At what biaxial strain in the (110) plane is the mean nearest-neighbour distance of ZnTe (zinc blende) equal to 2.6125 Å, within 0.0010 Å? We answer with PBEsol runs in Quantum ESPRESSO. The available settings are limited to -1.5, -1, -0.5 and 0 %.

We begin at -0.5 % and obtain 2.6186 Å. So far the result is too high, and stretching a crystal usually moves its atoms apart. This points to -1 %, which gives 2.6118 Å. This lies within the tolerance, so the search ends after two runs.